The density of PtIrWMo (Pmm2) depends on the strain along [001] under uniaxial stress. Target: 18.31 g/cm³, tolerance 0.02 g/cm³. Each run is a PBE calculation in CP2K. We can run at -2, -1, 0, +1 and +2 % and at no other setting.

At -2 %, the first calculation gives 18.39 g/cm³.

It is known that stretching a crystal usually lowers its density. The value is too high, so -1 % is the next setting. It gives 18.30 g/cm³.

That meets the target of 18.31 g/cm³ within the tolerance. No further runs are needed.